### Finding the pressure that gives KNbO3 (R3m) a target effective electron mass

At what pressure does the effective electron mass of KNbO3 (R3m) come to 0.51 mₑ, within 0.01 mₑ? To find out, we ran WC calculations in Quantum ESPRESSO 7.5 at several settings. The calculations can only be carried out at 0, 2, 4 and 6 GPa, so the answer has to come from among these settings.

A first run at 0 GPa comes out at 0.65 mₑ. Since the extreme setting we began with gave a value that was too high, the search could only proceed in one direction. Running 2 GPa next gave 0.60 mₑ. The linear estimate from the last two runs is about 5.6 GPa. The closest setting we can use is 6 GPa, which yields 0.52 mₑ. With that, the result sits within the tolerance of the target, and the search closes after three runs.